# Finding the biaxial strain in the (0001) plane that gives As (R-3m) a wanted maximum zone-centre phonon frequency without LO shift

At which biaxial strain in the (0001) plane does the maximum zone-centre phonon frequency without LO shift of As (R-3m) reach 249.07 cm⁻¹, within 0.40 cm⁻¹? This is answered with PET-OMat-S+D3(BJ) calculations in UPET 0.3.1. The available settings are -1.2, 0, +1.2 and +2.4 %. Runs at other values are not possible.

Run 1 is at +2.4 %. It gives 244.20 cm⁻¹.

Next run: +1.2 %, which gives 246.37 cm⁻¹. It was chosen because the first run used a setting at one end of the range and gave too low a value, so all remaining candidates lie on one side.

A linear estimate through the two latest runs points to about -0.3 %. Taking the nearest setting, 0 %, we obtain 249.35 cm⁻¹.

This is within the tolerance, so the search stops here.

The table below lists all runs described above, in the order in which they were made.

| strain (%) | max. phonon at Γ, no LO shift (cm⁻¹) |
|---|---|
| 2.4 | 244.20 |
| 1.2 | 246.37 |
| 0 | 249.35 |